Adjustment of strain along [1-100] under uniaxial stress to reach a set band gap for TiSiC2 (P6_3mc)

The aim was to find the strain along [1-100] under uniaxial stress at which the band gap of TiSiC2 (P6_3mc) reached 0.86 eV, within 0.01 eV. This was determined by calculations with PBE in VASP. Calculations could be carried out only at -4.5, -3, -1.5 and 0 %.

The search began at -1.5 %, where the calculation gave 0.95 eV. With the result too high and no direction yet known, the next run was placed at 0 %. It gave 1.02 eV. A linear estimate from the last two runs gave about -3.4 %, and the calculation was therefore made at -3 %, the nearest setting, yielding 0.86 eV. The target was reached at -3 %, where the result was 0.86 eV. In total, three runs were made.